**Determination of the pressure at which Co (hcp) attains a target volume per atom**

For Co (hcp), the pressure giving a volume per atom of 10.070 Å³, with a tolerance of 0.020 Å³, was searched for. The calculations were carried out at the PBEsol level using Quantum ESPRESSO. Calculations can be performed only at the following settings: 0, 2.5, 5, 7.5 and 10 GPa.

A first calculation was made at 0 GPa, yielding 10.358 Å³. So far the result is too high. It is known that pressure lowers the volume per atom. Accordingly, 2.5 GPa is chosen as the next setting, and 10.258 Å³ is obtained.

A straight line through the last two runs reaches the target at about 7.2 GPa. The nearest available setting, 7.5 GPa, was used next and gave 10.061 Å³. The target of 10.070 Å³ is thus met within the tolerance, and the search is ended after three runs.

The following table lists every run in the sequence in which it was carried out.

<table>
<tr><th>pressure (GPa)</th><th>volume per atom (Å³)</th></tr>
<tr><td>0</td><td>10.358</td></tr>
<tr><td>2.5</td><td>10.258</td></tr>
<tr><td>7.5</td><td>10.061</td></tr>
</table>